The task is to find, among 17 crystals that contain barium, a crystal whose elastic constant C11 is 256.70 GPa, within 10.00 GPa. Each candidate is calculated in turn with MACE-MPA-0 as implemented in MACE. Values of the formation energy are already available for all candidates from earlier calculations and are summarized in the following table.

```
candidate	formation energy (eV/atom)
Ba2TaIrO6 (P4/mmm)	-2.44
Ba3Au2O6 (I4/mmm)	-1.57
BaSrHfGeO6 (F-43m)	-2.94
BaNb2PbO6 (Fm-3m)	-2.48
Ba3GeO4 (Pm-3m)	-2.03
BaSnTeO2 (P4/mmm)	-1.19
BaSr2Ta3O9 (P4/mmm)	-3.01
BaCaHf2O6 (P4/mmm)	-3.46
BaNb2PbO6 (P4/mmm)	-2.50
Ba6SiTeN2 (P-6m2)	-0.64
BaSrTaSnO6 (P4/mmm)	-2.69
Ba3PbS4 (Pm-3m)	-1.68
BaSrRu2O6 (Fm-3m)	-1.87
Ba4SrO5 (I4/m)	-2.63
BaCu2B2O6 (I4/mcm)	-2.04
Ba2Hf2Te3Se3 (P-6m2)	-1.36
Ba3GaO (Pm-3m)	-1.17
```

For crystals that contain barium, earlier results indicate that the elastic constant C11 is mostly lower when the formation energy is higher. The search makes use of this.

The first candidate is Ba6SiTeN2, with an elastic constant C11 of 52.50 GPa. Because this is too low, the search moves to Ba2TaIrO6, a crystal with a lower formation energy of -2.44 eV/atom. Its result is 257.33 GPa. This crystal matches the target of 256.70 GPa within the tolerance and is the one that was looked for.